The goal is a maximum zone-centre phonon frequency without LO shift of 223 cm⁻¹, with a tolerance of 20 cm⁻¹. We go through 12 crystals of four elements one at a time and calculate the maximum zone-centre phonon frequency without LO shift with RPBE in SIESTA. The following table lists the volume per atom for each candidate, taken from earlier calculations.

```
candidate,structure,volume per atom (Å³)
Ba2SnPbO6,Fm-3m,16.44
MgZnCd2O4,Pm,14.79
YPbPS,P4/mmm,25.50
Li5CuSO2,P4/mmm,13.47
GaInCu2O4,P-3m1,13.42
Mg2ZnCdSe4,P4mm,22.33
Li2PbSbN,P4/mmm,19.36
TiCdSO2,P4/mmm,15.31
ScGaCu2O4,P-3m1,12.71
CdPbTeSe,R3m,30.66
Cd3SnSe2S2,P3m1,30.70
GaIn2As2P,P3m1,27.97
```

The search draws on earlier results for crystals of four elements, which show that a larger volume per atom mostly comes with a lower maximum zone-centre phonon frequency without LO shift.

For the first candidate, YPbPS, the calculation yields a maximum zone-centre phonon frequency without LO shift of 201 cm⁻¹. The result lies below the target. We move to a smaller volume per atom and take Mg2ZnCdSe4 (22.33 Å³), which yields 221 cm⁻¹. This crystal is the one the search looks for, so the search ends here.